# Picking one of the films that contain oxygen to match an electron affinity

Among 8 films that contain oxygen, I searched for an electron affinity of 4.194 eV within 0.080 eV, running r2SCAN+rVV10 in VASP 6.6.1 for one candidate at a time. The input structures are PBE-relaxed.

Earlier calculations give the following band gaps for the candidates:

```
candidate	crystal structure	film	band gap (eV)
In2O3(0001)	R-3c	4.9 Å	1.6
GeSnO4(010)	Cmmm	6.6 Å	1.6
HfO2(100)	–	10 Å, O at the surface	4.7
Ba2SnO4(001)	I4/mmm	20.2 Å	2.8
MgO(110)	rock salt	9.0 Å	2.5
ZrGeO4(100)	I-4m2	7.7 Å	3.2
Cu2O(111)	Pn-3m	12.5 Å	0.6
MgZnO2(11-20)	P3m1	9.9 Å	2.5
```

For films that contain oxygen, previous results show a trend: larger band gap, mostly smaller electron affinity. The choice of candidates follows it.

The first run, for ZrGeO4(100), gives 3.735 eV. Too low, so next a crystal with a smaller band gap: Ba2SnO4(001) (2.8 eV), which gives 1.107 eV. Contrary to the rule of thumb, Ba2SnO4(001) lands further from the target, so more than band gap matters. Since the value is too low, a smaller band gap is needed. Cu2O(111), with 0.6 eV, gives 4.314 eV. That is above target. Next is In2O3(0001), with a larger band gap of 1.6 eV. Result: 4.226 eV. That is close enough to 4.194 eV to be within the tolerance, so this crystal is the one sought.